Runs in VASP with mTASK are used to find the biaxial strain in the (100) plane at which the minimum direct gap of MgGeP2 (I-42d) comes to 2.60 eV, to within 0.02 eV. The structures used here were relaxed in advance at the HSE06 level. Runs are possible only at -2, -1, 0, +1 and +2 %.

The search begins at 0 %, which gives 2.70 eV. That is too high, and one run does not show which way to go. A second run at +2 % gives 2.85 eV. On a linear estimate the target lies at about -1.3 %. The nearest setting that can be used is -1 %. It gives 2.60 eV. The result is within the tolerance. The search is complete after three runs.